**Finding the pressure that gives ZnO (wurtzite) a chosen maximum zone-centre phonon frequency without LO shift**

Goal: a maximum zone-centre phonon frequency without LO shift of 561.7 cm⁻¹ for ZnO (wurtzite), within 2.0 cm⁻¹, by choosing the pressure. Method: PBEsol, run in VASP. Only the settings 0, 2, 4, 6 and 8 GPa are open to us.

The first run, at 0 GPa, gives 532.4 cm⁻¹. The first run used an extreme setting. Its value is too low. Only settings on one side remain. The next run uses 2 GPa. It gives 542.0 cm⁻¹.

The last two runs define a straight line. That line hits the target at roughly 6.1 GPa. The run at 6 GPa, the nearest setting, gives 560.4 cm⁻¹. The result is close enough to 561.7 cm⁻¹. The search is complete after three runs.